Among 11 crystals that contain hydrogen, I searched for one whose density equals 2.266 g/cm³ to within 0.090 g/cm³, using r2SCAN calculations in VASP 6.6.1, one candidate at a time. Each candidate's mean atomic mass is known in advance, as shown in the table below.

| candidate | structure | mean atomic mass (u) |
|---|---|---|
| KCdHCO3 | P-6m2 | 30.4 |
| KLaMgH6 | P3m1 | 23.2 |
| RbAuH2S2 | Pm | 58.1 |
| CsCdHCO3 | P-6m2 | 43.8 |
| Zn2PHS5 | P-1 | 35.9 |
| KBe2BH2O3 | R32 | 13.1 |
| LiGaPdH6 | P-31c | 21.0 |
| IrHS2 | R3m | 64.3 |
| TiSnH6 | Fm-3m | 21.6 |
| CaHClO | P6_3mc | 23.1 |
| Cs2HI | P4/mbm | 98.4 |

In earlier results for crystals that contain hydrogen, the ones whose mean atomic mass is higher mostly have a density that is higher. This trend, which I apply only within crystals that contain hydrogen, guided the choice. Starting with RbAuH2S2, I obtain 4.388 g/cm³. Since the result exceeds the target, the next candidate has a lower mean atomic mass. I took KBe2BH2O3 (13.1 u) and obtained 1.960 g/cm³. The last two results, joined by a straight line, point to a mean atomic mass of about 18.8 u. Among those left, LiGaPdH6 is closest, at 21.0 u. It yields 4.169 g/cm³. I stopped the search at this point. The results and the search rule put the wanted mean atomic mass between 13.1 u and 21.0 u, but no untried candidate lies in this interval. Of the crystals I computed, KBe2BH2O3 came closest, at 1.960 g/cm³.